It was to be determined at which thickness of a film with (001) faces the ionisation energy of TiO2 (I4_1/amd) comes to 6.268 eV within 0.004 eV. Calculations were performed with CP2K at the PBEsol level. Calculations can be performed only at the following settings: 4.8, 9.6, 14.3 and 19.1 Å.

At 9.6 Å, a value of 6.244 eV was obtained in the first run. With the value below the target and only one run available, a second point was required. At 4.8 Å, 6.179 eV was obtained. The last step led away from the target. Accordingly, the next calculation was performed at 14.3 Å, on the other side, yielding 6.255 eV. The target was approached but not reached. The setting was therefore advanced to 19.1 Å, which gave 6.268 eV. The target of 6.268 eV is thus met within the tolerance, and the search is ended after four runs.